At which biaxial strain in its plane does Sn4SeS3 (single layer) have a minimum direct gap of 1.086 eV, within 0.005 eV? To find out, we run RPBE calculations in GPAW 26.7.0 at several settings. Before these calculations, the structures were relaxed with PBEsol, which is not the method used for the values themselves. Here the available settings are 0, +0.75, +1.5 and +2.25 %, and results exist for no others.

At 0 %, the first run gives a value of 1.061 eV. We started at one end of the available settings, and the value there is too low. Only the settings on the opposite side can help, so the next run uses +1.5 % and yields 1.119 eV. The linear estimate from the last two runs is about +0.65 %, so the next run is at the nearest available setting, +0.75 %. It gives 1.089 eV. Since this lies within the tolerance of the target value, we stop here, having made three runs in total.